## Finding the thickness of a film with (11-20) faces at which GaAlAs2 (R3m) reaches a target ionisation energy

For GaAlAs2 (R3m), we look for the thickness of a film with (11-20) faces that brings the ionisation energy to 5.82 eV, within 0.02 eV. The runs are done with HSE06@PBE in GPAW 26.7.0. Before these calculations, all structures were relaxed with a different method, PBEsol. Runs can only be done at 4, 6, 8 and 10.1 Å. Nothing in between is available.

A first run at 8 Å gives a value of 5.52 eV. Too low so far, and one run alone gives no direction. At 6 Å, the second run yields 5.54 eV. The value moved toward the target without reaching it. Going further, to 4 Å, gives 5.82 eV. That is close enough to the target of 5.82 eV, so the search stops here after three runs.